Finding the share of O replaced by S that gives Ag2O (Pn-3m) a wanted band gap

We want the band gap of Ag2O (Pn-3m) to be 1.3 eV, within 0.1 eV, and vary the share of O replaced by S to get there. The calculations use LDA in SIESTA 5.4.2. The available settings are 25, 50, 75 and 100 %. Runs at other values are not possible.

Run 1 is at 25 %. It gives 0.4 eV. Next run: 75 %, which gives 1.3 eV. It was chosen because the first run used a setting at one end of the range and gave too low a value, so all remaining candidates lie on one side. The result falls within the tolerance. No further runs are needed.